**Candidates among films with (11-20) faces with a prescribed ionisation energy**

Calculations with PBE in VASP, performed for one candidate at a time, were used to find which of 11 films with (11-20) faces has an ionisation energy of 5.29 eV, within 0.06 eV. For the geometries, we relied on an earlier relaxation with PBEsol.

Values of the band gap from earlier calculations are available for all candidates and are collected in the table below.

```json
[
  {"candidate": "Al2B3AsN6(11-20)", "crystal structure": "–", "film": "8 Å, As at the surface", "band gap (eV)": 2.621},
  {"candidate": "ZnTe(11-20)", "crystal structure": "wurtzite", "film": "8.6 Å", "band gap (eV)": 2.161},
  {"candidate": "ScInO3(11-20)", "crystal structure": "R3c", "film": "10.8 Å", "band gap (eV)": 2.166},
  {"candidate": "Mg3P2(11-20)", "crystal structure": "P-3m1", "film": "12.4 Å", "band gap (eV)": 0.960},
  {"candidate": "ZnCdTeSe(11-20)", "crystal structure": "P3m1", "film": "4.3 Å", "band gap (eV)": 2.410},
  {"candidate": "InN(11-20)", "crystal structure": "wurtzite", "film": "8.8 Å", "band gap (eV)": 0.416},
  {"candidate": "AlBN2(11-20)", "crystal structure": "P3m1", "film": "4.3 Å", "band gap (eV)": 1.849},
  {"candidate": "Ge2SnS3(11-20)", "crystal structure": "P3m1", "film": "5.8 Å", "band gap (eV)": 0.495},
  {"candidate": "ZnSiP2(11-20)", "crystal structure": "P3m1", "film": "7.5 Å", "band gap (eV)": 0.506},
  {"candidate": "Al3AsP2(11-20)", "crystal structure": "P3m1", "film": "5.9 Å", "band gap (eV)": 0.338},
  {"candidate": "TiSiGeC(11-20)", "crystal structure": "P3m1", "film": "7.3 Å", "band gap (eV)": 0.384}
]
```

In earlier results for films with (11-20) faces, those with a larger band gap were mostly found to have a higher ionisation energy, and the candidates were selected accordingly. The first candidate, TiSiGeC(11-20), gives an ionisation energy of 4.44 eV. The result falls short of the target. Moving to a larger band gap, we calculated AlBN2(11-20) (1.849 eV) and obtained 4.91 eV. Next, ZnCdTeSe(11-20) was chosen for its larger band gap of 2.410 eV, since the previous value was too low. It yields 5.72 eV. From the last two results, a straight line meets the target at a band gap of roughly 2.112 eV. Among those left, ZnTe(11-20) is nearest with 2.161 eV, and its result is 5.32 eV. This crystal is therefore the one sought, and the search ended after four runs.